Screening crystals that contain indium by mean nearest-neighbour distance

The task: find one of 15 crystals that contain indium whose mean nearest-neighbour distance is 2.72 Å, within 0.05 Å. We calculate candidates one by one with PBEsol in VASP 6.6.1. The table gives the known mean atomic mass of each candidate.

```
candidate       structure  mean atomic mass (u)
AlInSbN              Pmm2                    69
GaInSn2O6              R3                    52
ScIn2BiO6           P-3m1                    58
InAgTeSe               Cc                   107
Sc2Al2InN5           R-3m                    33
La3In          Cu3Au type                   133
In2Ni3Pd             I4mm                    85
AlIn2N3             I-4m2                    50
GaIn2FeTe6          P-6m2                   112
Y2Sc4AlIn3N10          C2                    43
In2Cd3Pt3            Pmm2                   144
ScInN2             Pna2_1                    47
Al3InO6               R-3                    29
InCuSO                R3m                    57
NaIn2              I4/mmm                    84
```

We draw on earlier results for crystals that contain indium. In these, a higher mean atomic mass mostly means a larger mean nearest-neighbour distance. That steers the choice.

1. First we calculate InAgTeSe. We get 2.65 Å.
2. We need a higher value, so we move to a higher mean atomic mass. GaIn2FeTe6 has 112 u and gives 2.72 Å.

That matches the target of 2.72 Å, and we stop here after two runs.